Of 8 crystals that contain nitrogen, the one whose minimum direct gap equals 2.39 eV to within 0.09 eV is to be identified. Calculations are done singly, with r2SCANh using the unnamed plane-wave code. Structural relaxation was carried out separately, with PBEsol, before the present calculations.

The mean atomic mass of each candidate, known beforehand, is given in the table below.

```
candidate   structure  mean atomic mass (u)
Sc2InBN4           Cm                 33.95
AlGa3In2N6       P3m1                 45.82
Al2InB2N5         R3m                 26.04
Sc4InN5          C2/m                 36.47
ScInN2           C2/m                 46.95
Al2GaB2N5         R3m                 21.53
ScAl2B2N5         R3m                 19.06
GeSn2N4        P2_1/m                 52.30
```

In earlier work on crystals that contain nitrogen, crystals with a higher mean atomic mass have mostly shown a smaller minimum direct gap. The next candidate is chosen with this in mind.

For AlGa3In2N6, the first candidate, the calculation gave 1.47 eV. The value lies below the target. The next calculation was for Sc4InN5, which has a lower mean atomic mass (36.47 u), and the result was 2.35 eV. The result matches the target of 2.39 eV, so this is the crystal that was looked for. The search took two runs.